## Adjustment of biaxial strain in the (001) plane to reach the required band gap of Al2SnO5 (Cmcm)

At which biaxial strain in the (001) plane does the band gap of Al2SnO5 (Cmcm) come to 3.17 eV, within 0.01 eV? PBE calculations in CP2K were used to find out. Structural relaxation had been done separately, with PBEsol. Only the settings -0.8, 0, +0.8 and +1.6 % were available for runs.

The search started at 0 %, which gave 3.31 eV. This was too high. With only one run, the direction was not yet known, so a second run was made at +1.6 %. It gave 3.17 eV. This satisfied the target value, 3.17 eV, within the tolerance. The search was stopped after two runs.